Setting the band gap of MoBr2O2 (single layer) by adjusting the biaxial strain in its plane

To find the biaxial strain in its plane at which the band gap of MoBr2O2 (single layer) comes to 1.52 eV (within 0.01 eV), I ran PBEsol calculations in GPAW 26.7.0. The crystal structures had been relaxed with PBE before these calculations. The available runs are at -0.5, 0, +0.5 and +1 %, and computing at any other setting was not possible.

The first run, at 0 %, gives 1.36 eV. That is too low, and one run doesn't show which way to go, so the second run is at -0.5 %. It gives 1.27 eV. Based on a straight line through the previous two runs, about +0.89 % should do it. Running at +1 %, the nearest option, gives 1.52 eV. With that, the target is met within tolerance and no further runs are needed.